Finding the strain along [010] under uniaxial stress at which TiTaAl2 (C2/m) reaches a target transverse strain

We want to know at which strain along [010] under uniaxial stress the transverse strain of TiTaAl2 (C2/m) comes to -0.6 %, allowing 0.1 % either way. MACE-MPA-0 calculations in MACE will tell us. You can only run the calculation at the following settings: -1.5, -0.75, +0.75 and +1.5 %.

The first run, at -0.75 %, gives 0.3 %. At this point the result is too high, and a crystal that is stretched in one direction usually shrinks across it. The search therefore continues with +1.5 %, which yields -0.6 %. That is close enough to the target of -0.6 %, and we stop after two runs.